Matching a required transverse speed of sound within crystals that contain antimony

This entry records a search among 11 crystals that contain antimony for one with a transverse speed of sound of 2.03 km/s, within 0.05 km/s. Candidates are calculated one after another with MACE-MPA-0, using MACE. The candidates are listed below with their mean atomic mass, which is already known.

```json
[
  {"candidate": "Al4SbPN2", "structure": "Pm", "mean atomic mass (u)": 36.1},
  {"candidate": "ScSbO4", "structure": "I4_1/amd", "mean atomic mass (u)": 38.5},
  {"candidate": "Al3Ga2Sb4As", "structure": "Imm2", "mean atomic mass (u)": 78.2},
  {"candidate": "SnPbBiSbCl2O4", "structure": "Cm", "mean atomic mass (u)": 79.2},
  {"candidate": "Na6BiSbO8", "structure": "P2", "mean atomic mass (u)": 37.3},
  {"candidate": "AlBSbAs", "structure": "Pm", "mean atomic mass (u)": 58.6},
  {"candidate": "AlGa2In2SbAs4", "structure": "Cm", "mean atomic mass (u)": 81.8},
  {"candidate": "Al3GaSbAs3", "structure": "Pmm2", "mean atomic mass (u)": 62.1},
  {"candidate": "AlGaIn2Sb4", "structure": "R3m", "mean atomic mass (u)": 101.7},
  {"candidate": "Mg6Sb3As", "structure": "R-3m", "mean atomic mass (u)": 58.6},
  {"candidate": "WMoSbAsP2", "structure": "Cm", "mean atomic mass (u)": 89.7}
]
```

Candidates are picked using a trend seen in earlier results for crystals that contain antimony, where a higher mean atomic mass mostly goes with a lower transverse speed of sound. The first candidate is Al4SbPN2, with a transverse speed of sound of 3.24 km/s. Since this lies above the target, the next candidate is WMoSbAsP2, with a higher mean atomic mass of 89.7 u. It gives 2.86 km/s. The result exceeds the target, so a crystal with a higher mean atomic mass is needed. AlGaIn2Sb4, with 101.7 u, gives 2.00 km/s. With this result the crystal sought has been found, and the search ends.